**Finding the biaxial strain in the (001) plane that gives Mg3BN3 (P4/mmm) a chosen density**

Our question is at what biaxial strain in the (001) plane the density of Mg3BN3 (P4/mmm) reaches 2.91 g/cm³, allowing a tolerance of 0.01 g/cm³. To answer it, we run calculations with r2SCAN in VASP 6.6.1. Only -2, -1, 0, +1 and +2 % are available as settings for the runs, and any answer must be chosen from among them.

Our first calculation, at 0 %, yields 2.81 g/cm³. With a value that is too low, we can use what physics tells us to pick the next setting. In this case stretching a crystal usually lowers its density, which points toward −2 %, and that setting gives 2.90 g/cm³. This is close enough to 2.91 g/cm³ to count as a match, so no further runs are needed. In total we made two runs.